**Search over thickness of a film with (0001) faces for the band gap of MgSnO3 (R-3)**

The aim was a band gap of 3.009 eV for MgSnO3 (R-3), with a tolerance of 0.010 eV, reached by varying the thickness of a film with (0001) faces. All runs were done in Quantum ESPRESSO at the PBE level. Runs were available for 4.8, 9.5, 14.3 and 19 Å, and only for these.

The search began at 9.5 Å, which gave 2.908 eV. Since the result was too low and a single run gave no direction, a second run followed at 4.8 Å. The result was 3.015 eV. The search ended here, since the result was within the tolerance.